## Reaching a set net spin moment per atom in Mn3IrN (Pm-3m) by changing the share of Ir replaced by Ag

The question is at which share of Ir replaced by Ag the net spin moment per atom of Mn3IrN (Pm-3m) reaches 1.85 μB, within 0.01 μB. We answer it with PBE calculations in VASP 6.6.1. The settings we can actually compute are 0, 33.3, 66.7 and 100 %, and no others.

At 0 % the result is 1.75 μB.

The first run used a setting at the end of the range. Its result was too low. Only settings on one side remain. The next run uses 33.3 %. It gives 1.85 μB.

That is inside the tolerance. No further runs are needed.